For AlInAs2 (R3m), the pressure is sought at which the mean nearest-neighbour distance equals 2.475 Å to within 0.004 Å. Each run uses MACE-MPA-0 in MACE 0.3.16. Calculations are available only at 0, 2, 4 and 8 GPa.

We start at 0 GPa, which gives 2.519 Å. It is known that pressure usually brings the atoms closer together. With the value so far too high, the search moves to 2 GPa, which yields 2.496 Å.

The last two runs, joined by a straight line, point to about 3.8 GPa. At 4 GPa, the nearest available setting, the result is 2.476 Å. With this result inside the tolerance, the search is complete after three runs.